The aim is to identify, among 11 crystals of four elements, a crystal whose maximum zone-centre phonon frequency without LO shift is 513.11 cm⁻¹ to within 10.00 cm⁻¹. Candidates are calculated one after another with PBEsol using VASP 6.6.1.

Earlier calculations give the following values of volume per atom for the candidates.

```
candidate	volume per atom (Å³)
SrCd2SbP (P3m1)	26.4
ScZnGaC2 (P-4m2)	13.6
CsTiTlH6 (P3m1)	14.7
In5AsP2N2 (I-4m2)	21.5
Al2GaP2N (I-4m2)	16.3
TaAu3Te2Se2 (Cmm2)	28.3
Al3NiAgIr (P4mm)	13.7
MgZnPI (P3m1)	27.8
TaNb3As2N2 (Pmm2)	13.9
Al2In2Sb3P (Pmm2)	29.3
CaCdGeP2 (P6_3mc)	22.7
```

Among crystals of four elements, a larger volume per atom has mostly gone with a lower maximum zone-centre phonon frequency without LO shift in earlier results, and the search uses this as a guide.

The first candidate is ScZnGaC2, with a maximum zone-centre phonon frequency without LO shift of 524.75 cm⁻¹. The value is above the target. Next comes a crystal with a larger volume per atom: TaNb3As2N2, at 13.9 Å³. Its result is 509.89 cm⁻¹. The result is close enough to 513.11 cm⁻¹, so this is the crystal that was looked for. The search took two runs.